Search over biaxial strain in the (111) plane for LuAu (CsCl type). Target volume per atom: 21.541 Å³ within 0.030 Å³. Each run is an r2SCAN calculation in GPAW. Calculations can be done for -3, -2, -1 and 0 % and for no other settings.

Run 1, at −3 %: 20.962 Å³.

Current value: too low. Since stretching a crystal usually gives it more volume, the search moves toward −2 %. The run at −2 % gives 21.115 Å³.

By a straight line through the last two results, the target lies near +0.8 %. 0 % is the closest setting available. It yields 21.536 Å³.

This is within the tolerance. The search ends here.

The runs described so far are collected in the table below, first to last.

\begin{tabular}{lr}
\hline
strain (\%) & volume per atom (Å³) \\
\hline
-3 & 20.962 \\
-2 & 21.115 \\
0 & 21.536 \\
\hline
\end{tabular}